Calculations with PBEsol in the unnamed plane-wave code are used to find, among 11 point defects in crystals that contain oxygen, one whose change in volume per atom equals 1.46 % within 0.20 %. One candidate is calculated at a time.

The table below lists, for each candidate, the distance to the site's neighbours obtained in earlier calculations.

```
candidate,crystal structure,defect,mean distance to neighbours (Å)
MoO3,P2_1/c,"Ir-doped, cell of 32 atoms",1.8654
ZnCdSn2O6,R3,"Sb-doped, cell of 40 atoms",2.0391
Mg5ZnO6,Amm2,10% Li,2.0810
YCuO2,R-3m,"S-doped, cell of 52 atoms",2.0082
Ac2BrClO2,P4mm,"Se-doped, cell of 24 atoms",3.6119
MgGeO3,R-3,16.7% S,2.5271
Bi2O3,P31c,"As-doped, cell of 40 atoms",1.8229
CaWO4,I4_1/a,12.5% Ba,2.6231
Cr2O3,R-3c,"P-doped, cell of 40 atoms",2.1704
HfTiO4,F-43m,"Ag-doped, cell of 24 atoms",1.9801
V2O5,Pmmn,"Zr-doped, cell of 28 atoms",2.0380
```

The search draws on a tendency seen in earlier results for point defects in crystals that contain oxygen, where those with a larger distance to the site's neighbours mostly also have a larger change in volume per atom.

1. The first candidate is As-doped Bi2O3, with a change in volume per atom of -0.98 %.
2. Too low, so the search moves to a larger distance to the site's neighbours. S-doped YCuO2, with 2.0082 Å, gives 1.50 %.

With this result the target of 1.46 % is met within the tolerance, and this crystal is therefore the answer.